Which pressure yields the wanted lattice parameter c in PtRu9 (P-6m2)

At what pressure does the lattice parameter c of PtRu9 (P-6m2) reach 21.3272 Å, within 0.0060 Å? Calculations with PBEsol in the unnamed plane-wave code answer this. Runs are possible only at 0, 1.5, 3 and 4.5 GPa.

A first calculation at 0 GPa gives 21.4046 Å. The value so far is too high. Since pressure usually shortens the lattice parameters, the next setting is 3 GPa. It gives 21.3453 Å. A straight line through the last two results points to 3.9 GPa. The nearest setting we can use is 4.5 GPa. It gives 21.3167 Å. Result of the search: no setting fits. 21.3272 Å sits between the values for the neighbours 3 GPa and 4.5 GPa, and both are too far off. The nearer is 4.5 GPa, at 21.3167 Å. Joining the two results by a straight line gives about 3.9 GPa.